## Finding the pressure that gives Na8Ti3SnO12 (C2) a chosen lattice parameter b

For Na8Ti3SnO12 (C2), we search for the pressure that gives a lattice parameter b of 9.3095 Å within 0.0090 Å. The calculations use PBEsol in the unnamed code. Only the settings 0, 2, 4 and 8 GPa are open to calculation.

At 8 GPa, the first run yields 9.1230 Å. The current result is too low. It is known that pressure usually shortens the lattice parameters. The search accordingly steps to 4 GPa, where the value becomes 9.2064 Å. A straight line through the last two runs reaches the target at about -0.9 GPa. The nearest available setting is 0 GPa, and it gives 9.3056 Å. With this value inside the tolerance, no further run is needed.